## Searching sheets that contain aluminium for a chosen minimum direct gap

The goal is a crystal with a minimum direct gap of 1.86 eV, within 0.08 eV, from a pool of 8 sheets that contain aluminium. Calculations with LDA, run in GPAW 26.7.0, check the candidates one by one. From earlier calculations, the mean nearest-neighbour distance of each candidate is already known:

```
candidate          form  mean nearest-neighbour distance (Å)
AlP        single layer                                2.250
Al2SeS         2 layers                                2.364
Al4TeSeS2  single layer                                2.361
AlAs       single layer                                2.329
AlCl3      single layer                                2.301
AlSb       single layer                                2.524
AlN        single layer                                1.789
AlSe           2 layers                                2.431
```

Among sheets that contain aluminium, a larger mean nearest-neighbour distance has mostly gone with a smaller minimum direct gap in earlier results, and the search uses this to pick candidates.

We begin with Al2SeS. Its minimum direct gap comes out as 2.44 eV. The result lies above the target. We move to a crystal with a larger mean nearest-neighbour distance, AlSe (2.431 Å), and get 2.42 eV. Since the result is too high, the search turns to AlSb, whose mean nearest-neighbour distance is larger at 2.524 Å. Its result is 1.72 eV. The search ends without a match. Going by the results so far and the rule that steered the search, the crystal sought should have a mean nearest-neighbour distance between 2.431 Å and 2.524 Å, yet none of the untried candidates falls in that range. The closest result came from AlSb, at 1.72 eV.